Out of 13 crystals of three elements, which has a minimum direct gap of 1.828 eV, within 0.100 eV? I computed candidates one after another with PBE0@PBE in GPAW. Geometries come from an earlier relaxation with PBE.

Each candidate's mean atomic mass is known in advance:

| candidate | mean atomic mass (u) |
|---|---|
| SnSiO4 (I-4) | 35.1 |
| MgSnO3 (cubic perovskite) | 38.2 |
| TaInO4 (Cmmm) | 60.0 |
| HfSnTe4 (I-4) | 134.6 |
| HfSn3F10 (Pmmm) | 51.8 |
| GaInN2 (Pmn2_1) | 53.1 |
| ZnCdO2 (Pmn2_1) | 52.4 |
| Hf2In2O7 (C2/m) | 63.5 |
| Rb2GeS3 (C2/m) | 56.6 |
| Na3I2Br (P-3m1) | 67.1 |
| SiSb2O5 (Cmc2_1) | 44.0 |
| NbBO4 (I4_1/amd) | 28.0 |
| Be3PbO4 (P-62c) | 37.3 |

Going by past results for crystals of three elements, those with a higher mean atomic mass mostly show a smaller minimum direct gap, and the candidate is chosen accordingly.

First candidate NbBO4, result 5.435 eV. Since the value is too high, the next candidate is Na3I2Br, whose mean atomic mass is higher (67.1 u). Result: 5.043 eV. Too high. A higher mean atomic mass should help, so HfSnTe4 (134.6 u) comes next and yields 1.893 eV. It matches 1.828 eV, which ends the search after three runs.